# Screening crystals of space group C2/c for a chosen formation energy

The search covers 11 crystals of space group C2/c, looking for a formation energy of −2.179 eV/atom within 0.070 eV/atom, and each candidate is calculated individually with r2SCAN in GPAW 26.7.0.

The table below gives the mean atomic mass of each candidate, which is already available.

\begin{tabular}{lr}
\hline
candidate & mean atomic mass (u) \\
\hline
CdSi2SnO6 & 38.3 \\
LaNbSe4 & 91.3 \\
Mn2CrO4 & 32.3 \\
NaSbO2 & 44.2 \\
TaW2Mo & 161.1 \\
PdP2 & 56.1 \\
ZnSi2SnO6 & 33.6 \\
Mg3Al2N4 & 20.3 \\
PtP2 & 85.7 \\
SrCuPbO3 & 67.7 \\
SbO2 & 51.3 \\
\hline
\end{tabular}

Since earlier results for crystals of space group C2/c show that a higher mean atomic mass mostly comes with a higher formation energy, that relation is used to decide which candidate to try. For the first candidate, ZnSi2SnO6, the calculated formation energy is −2.293 eV/atom. The value falls short, so the next choice is CdSi2SnO6, whose mean atomic mass of 38.3 u is higher. Its result is −2.248 eV/atom. Since this meets the target value −2.179 eV/atom, the search is finished.